The volume per atom of ZnGeN2 (R-3m) as a function of biaxial strain in the (0001) plane: locating a target value

At what biaxial strain in the (0001) plane does the volume per atom of ZnGeN2 (R-3m) reach 8.835 Å³, to within 0.030 Å³? We answer this with PET-MAD-S 1.6+D3(BJ) calculations in UPET 0.3.1. Calculations are available only at -3.6, -2.4, -1.2 and 0 %, so the answer has to be one of these settings.

The first run, at 0 %, gives 9.373 Å³. The value so far is too high. Since stretching a crystal usually gives it more volume, the next setting to try is -2.4 %, which gives 9.017 Å³. Drawing a straight line through the last two results, we expect the target near -3.6 %. We therefore run at -3.6 %, the closest available setting, and obtain 8.839 Å³. Since this is within the tolerance of the target value, the search is complete after three runs.